This section determines, by calculation with PBE in SIESTA, the biaxial strain in its plane that gives TaS2 (single layer) a work function of 5.95 eV to within 0.01 eV. At settings other than 0, +1, +2 and +4 %, no runs could be done.

The first run, at 0 %, gives 5.91 eV.

Since the search began at an end of the range and the result there is too low, only one side of the range is left to examine. The calculation at +2 % gives 5.96 eV.

The deviation from the target is now within the tolerance, and the search is concluded.